Here the goal is an in-plane stress of -1.76 GPa for ReTe2 (Pa-3), within 0.30 GPa, and the setting to vary is biaxial strain in the (110) plane. All runs use PBE in the unnamed plane-wave code. Settings other than -1.6, -0.8, +0.8 and +1.6 % could not be run, so only those values are covered.

At +0.8 %, the first calculation comes out at 1.65 GPa.

Here the physics helps: more stretching needs more tensile stress. With the current value too high, the search moves to -1.6 %, giving -3.59 GPa.

A straight line through the last two runs reaches the target at about -0.76 %. The nearest available setting is -0.8 %, which gives -1.75 GPa.

That is within tolerance of the target, so the search stops here.